## MnBi (NiAs type): density against biaxial strain in the (11-20) plane

Search over biaxial strain in the (11-20) plane for MnBi (NiAs type). Goal: density = 10.86 g/cm³ within 0.01 g/cm³. Runs: LDA, VASP. Runs are available only at -2.25, -1.5, -0.75 and 0 %.

Run 1, at 0 %: 10.76 g/cm³. -1.5 % was chosen next because stretching a crystal usually lowers its density and the value so far is too low. It gives 10.95 g/cm³. From a linear fit to the last two runs, target near -0.79 %. Closest setting -0.75 % gives 10.86 g/cm³. This is within the tolerance around the target of 10.86 g/cm³, so the search ends here after three runs.